# Matching a chosen band gap among crystals that contain silicon: a worked exercise

Our target is a band gap of 2.285 eV, with a tolerance of 0.200 eV. The candidates are 12 crystals that contain silicon. We compute their band gaps one by one with r2SCAN+D3(BJ) in the unnamed plane-wave code. We already know the mean nearest-neighbour distance for every candidate from earlier calculations. They are collected in the following table.

\begin{tabular}{lrr}
\hline
candidate & structure & mean nearest-neighbour distance (Å) \\
\hline
SiSn & wurtzite & 2.590 \\
ZrSiO4 & I4\_1/amd & 1.706 \\
TiCd2SiO6 & Fm-3m & 1.950 \\
TiSi2 & Fddd & 2.514 \\
SnSiO4 & Cmmm & 1.829 \\
ZnSiSe3 & R-3 & 2.386 \\
Zn2SiGeSb4 & I-4 & 2.600 \\
MgSi2SnO7 & C2 & 1.696 \\
SiGeO4 & P-6m2 & 1.629 \\
La2Si2O7 & P2\_1/m & 1.756 \\
HfVSi4 & Amm2 & 2.489 \\
Al2Si4O11 & P-1 & 1.628 \\
\hline
\end{tabular}

For crystals that contain silicon, earlier results link the mean nearest-neighbour distance to the band gap. A larger mean nearest-neighbour distance mostly comes with a smaller band gap. The search follows this trend. We start with MgSi2SnO7. The calculation gives 4.446 eV. The last result lies above the target. We pick TiCd2SiO6, since its mean nearest-neighbour distance of 1.950 Å is larger. Its result is 1.187 eV. A straight line through the last two results puts the target at a mean nearest-neighbour distance of about 1.864 Å. Of the remaining crystals, SnSiO4 comes nearest, with 1.829 Å. It gives 3.111 eV. Step one is to fix the range. By the search rule and the results so far, the mean nearest-neighbour distance of the wanted crystal lies between 1.829 Å and 1.950 Å. Step two is to compare the untried candidates with this range. No candidate falls within it. The closest result stays with SnSiO4, at 3.111 eV.